Question: for which strain along [001] under uniaxial stress is the density of Sc3HfN4 (Pm-3m) equal to 6.59 g/cm³, within 0.01 g/cm³? I settle it with calculations at the MACE-MPA-0 level in MACE 0.3.16. The settings available to me are -1.5, 0, +1.5 and +3 %, and nothing in between.

A first run at 0 % yields 6.72 g/cm³.

So far the value is too high. From physics, stretching a crystal usually lowers its density. I therefore continue with +3 %, and the result is 6.59 g/cm³.

That is close enough to the target of 6.59 g/cm³, and I stop.